Our question: which of 10 crystals of space group C2 has a Debye temperature of 387.02 K, within 20.00 K? We calculate the Debye temperature for one candidate at a time, with SevenNet-l3i5 in SevenNet.

From earlier calculations, we have the following values of mean nearest-neighbour distance.

| candidate | mean nearest-neighbour distance (Å) |
|---|---|
| Si2GeSnO8 | 1.6735 |
| LaScSi2O7 | 1.7490 |
| TaNb5Al4Mo6 | 2.6151 |
| ScAlSi2O7 | 1.7048 |
| AlGa3Ag4Se8 | 2.5029 |
| ScGaSi2O7 | 1.7136 |
| Ga3In2P5 | 2.4253 |
| VSn3Se2S6 | 2.4999 |
| Sc4SeS2O3 | 2.2495 |
| ScInSi2O7 | 1.7282 |

For crystals of space group C2, past results show a trend. When the mean nearest-neighbour distance is larger, the Debye temperature is mostly lower. We let this guide the search.

We start with LaScSi2O7. The result is 522.77 K. Above the target, so the next candidate should have a larger mean nearest-neighbour distance. Sc4SeS2O3, at 2.2495 Å, gives 390.11 K. We have found the crystal we were looking for. The search is over.